At which thickness of a film with (10-10) faces does the mean nearest-neighbour distance of K2GeF6 (P-3m1) come to 2.0304 Å, within 0.0008 Å? This is found out here by a series of calculations with PBEsol, carried out in Quantum ESPRESSO 7.5. The choice of settings is limited, since a run can be set up only at 4.9, 9.7, 14.6 and 19.5 Å.

First, the calculation is run at 9.7 Å, giving 2.0166 Å. The result is too low, but with only one run it is not known which way the setting should be changed. A second run is therefore made at 19.5 Å, and 2.0305 Å is obtained. The difference from the target, 2.0304 Å, is now within the tolerance, so the search can be ended.